**Selecting a crystal from the nitrogen-doped crystals by its substitution energy**

Among 10 nitrogen-doped crystals, we searched for one with a substitution energy of 1.58 eV, within 0.06 eV, calculating one candidate at a time with VASP 6.6.1 at the PBE+D3(BJ) level.

Earlier calculations provide the distance to the site's neighbours for every candidate, as summarized below.

```
candidate	crystal structure	defect	mean distance to neighbours (Å)
NbTeS	P-6m2	N-doped, cell of 24 atoms	2.0396
WS2	P6_3/mmc	N-doped, +2% biaxial strain in the (0001) plane, cell of 24 atoms	2.0273
BiSe	P-3m1	N-doped, cell of 36 atoms	2.2839
ZrSnS4	P3m1	N-doped, cell of 36 atoms	2.2016
PtSnSe3S	P3m1	N-doped, cell of 24 atoms	2.2008
TaMoSe2S2	P3m1	N-doped, cell of 24 atoms	2.0131
WMo3S8	Pmm2	N-doped, cell of 24 atoms	2.0041
TiSnS4	P-3m1	N-doped, −0.8% biaxial strain in the (0001) plane, cell of 24 atoms	1.9381
TiMoS4	P-6m2	N-doped, cell of 24 atoms	1.9189
NbSnSe2S2	P3m1	N-doped, cell of 24 atoms	2.0250
```

Since earlier results for nitrogen-doped crystals show that a larger distance to the site's neighbours mostly goes with a higher substitution energy, the candidates are chosen with this in mind.

A first calculation for N-doped NbTeS gives 1.84 eV. With the result above the target, we turned to N-doped WMo3S8, whose distance to the site's neighbours of 2.0041 Å is smaller, and found 1.79 eV. As the result is too high, N-doped TiSnS4 was taken next because of its smaller distance to the site's neighbours, 1.9381 Å, and it gives 1.58 eV. The search therefore ends with this crystal, which is the one that was sought.